### Finding the pressure that gives Ca2ZrSnO6 (Fm-3m) the wanted minimum direct gap

For Ca2ZrSnO6 (Fm-3m), we search for the pressure that gives a minimum direct gap of 3.865 eV, with a tolerance of 0.040 eV. The calculations use PBE in FLEUR. The geometries come from an earlier relaxation with PBEsol. Calculations are limited to this set: 0, 5, 10, 15 and 20 GPa.

At 20 GPa, our first calculation gives 4.556 eV. The first run used the setting at one end of the range, and its result was already too high. That leaves only the settings on one side, so the next run uses 10 GPa, which gives 4.255 eV. Drawing a straight line through the last two results, the target lies near -3.0 GPa. The nearest available setting, 0 GPa, gives 3.849 eV. The result lies within the tolerance, which completes the search.

To keep track of what was done, the runs are summarised here in the order they were made.

```
pressure (GPa)  minimum direct gap (eV)
20                                4.556
10                                4.255
0                                 3.849
```